**Finding the biaxial strain in the (010) plane that gives VSbBr8 (P2) a chosen volume per atom**

At what biaxial strain in the (010) plane does the volume per atom of VSbBr8 (P2) come to 29.0 Å³, give or take 0.1 Å³? This search answers the question with PBE+D3(BJ) calculations run in GPAW. Runs are available at -4.5, -3, -1.5 and 0 % and at no other settings.

A first calculation at 0 % returns 30.6 Å³. The value obtained so far is too high. Since stretching a crystal usually gives it more volume, the next run uses −1.5 %, which gives 30.0 Å³.

At −4.5 %, the available setting closest to the linear estimate of −4.0 % from the last two runs, the result is 29.1 Å³. The result is close enough to the target of 29.0 Å³, and no further runs are needed.